Question: at which share of As replaced by P does the maximum zone-centre vibration frequency of Al2SbAs (P3m1) reach 405.2 cm⁻¹, within 2.0 cm⁻¹? We answer it with calculations using PBEsol in VASP 6.6.1. The available settings are 0, 33.3, 66.7 and 100 %. There are no runs at any other setting.

Starting point: 100 %, which gives 411.6 cm⁻¹. Too high at an extreme setting means the search can only move one way. The next run uses 66.7 % and returns 406.3 cm⁻¹. Inside the tolerance. The search finishes after two runs.